# Screening crystals of space group P4/mmm that contain nitrogen for a wanted Fermi velocity

Question: which of 8 crystals of space group P4/mmm that contain nitrogen has a Fermi velocity of 8.221 ×10⁵ m/s, within 0.090 ×10⁵ m/s? The Fermi velocity is calculated for one candidate at a time, with SCAN in VASP 6.6.1. For each candidate the table gives the mean atomic mass, which is known beforehand.

```
candidate  mean atomic mass (u)
ScBN2                     20.95
Nb2CN                     52.96
ZrHfN2                    74.43
TiNbCN                    41.70
HfNbCN                    74.35
NbRuN2                    55.50
HfTiN2                    63.59
TaNbCN                    74.97
```

For crystals of space group P4/mmm that contain nitrogen, earlier results link a higher mean atomic mass with a higher Fermi velocity in most cases. Candidates are picked with this in mind.

Starting with HfTiN2, the Fermi velocity comes out at 7.742 ×10⁵ m/s.

To bring the value up, ZrHfN2 is chosen (mean atomic mass 74.43 u, higher). Result: 10.663 ×10⁵ m/s.

The result is above target. Next comes HfNbCN, whose mean atomic mass is lower at 74.35 u, and it gives 8.197 ×10⁵ m/s.

This crystal fits the target, and the search ends after three runs.